Using UPET with PET-OMAD-S, we calculate the volume per atom of 13 crystals that contain boron, one at a time, until one reaches 8.0 Å³ within 0.6 Å³.

Each candidate's mean atomic mass is already available, as shown below.

| candidate | mean atomic mass (u) |
|---|---|
| ScAl2BSb4 (P3m1) | 75 |
| AlBN2 (P3m1) | 16 |
| AlIn2BAs4 (Cm) | 71 |
| Ni4B3 (Pnma) | 38 |
| Al4BSb2As3 (Cm) | 59 |
| Al2GaInBAs5 (R3m) | 62 |
| HfB (Cmcm) | 95 |
| HfAl3B8 (P6/mmm) | 29 |
| LuAg2B6 (Cmmm) | 51 |
| AlBAs2 (Cm) | 47 |
| AlIn2BN4 (Cm) | 40 |
| BP (zinc blende) | 21 |
| Y6ScBN8 (P2/m) | 44 |

Among crystals that contain boron, a higher mean atomic mass has mostly gone with a larger volume per atom in earlier results. We use this to pick candidates.

We start with LuAg2B6, which gives 10.3 Å³. To bring the value down, the search moves to a lower mean atomic mass and takes Y6ScBN8 (44 u), which gives 13.0 Å³. For Y6ScBN8, the value went the wrong way despite its mean atomic mass, which shows that other factors matter too. The search goes on. To bring the value down, the search moves to a lower mean atomic mass and takes BP (21 u), which gives 11.5 Å³. The result is above the target. Next is AlBN2, with a lower mean atomic mass of 16 u, giving 8.2 Å³. This is the crystal we were after, which completes the search.